This search aimed to find, among 14 crystals of three elements, one whose maximum zone-centre phonon frequency without LO shift came within 20 cm⁻¹ of 281 cm⁻¹. Each candidate was calculated in turn with PBEsol using GPAW. The table below lists the volume per atom of the candidates, as obtained in earlier calculations.

```
candidate  structure  volume per atom (Å³)
LiMgSb        P6_3mc                23.568
CrPbO4          Cmmm                11.675
TaAlCo2       P4/mmm                12.544
CsMgSb        P4/nmm                35.212
SnTeO4          Cmmm                13.219
Ta2CdMo      Heusler                17.329
RbBiTe2     P6_3/mmc                37.641
AlCu2Ag        P-3m1                13.807
NaCu3O2         R-3m                14.410
WSiC2          P-4m2                11.727
NiCu2Ru       P4/mmm                11.832
CaMgSi        P4/nmm                22.849
ZrTi2Si2      I4/mmm                16.294
Zn3TeSe2       I-4m2                24.104
```

In selecting candidates, I relied on the trend found earlier for crystals of three elements: those with a larger volume per atom mostly showed a lower maximum zone-centre phonon frequency without LO shift.

The first candidate was WSiC2, whose maximum zone-centre phonon frequency without LO shift came out as 717 cm⁻¹.

Since the result was too high, the next candidate was chosen with a larger volume per atom. This was CsMgSb (35.212 Å³), which gave 253 cm⁻¹.

This was too low, so a crystal with a smaller volume per atom was tried next: Zn3TeSe2, with a volume per atom of 24.104 Å³. It gave 219 cm⁻¹.

For Zn3TeSe2 the result went the wrong way, which showed that the volume per atom alone did not determine the outcome. The search was nevertheless continued. Since the result was too low, the next candidate was chosen with a smaller volume per atom. This was LiMgSb (23.568 Å³), which gave 272 cm⁻¹.

With this result the crystal being looked for had been found, after four runs.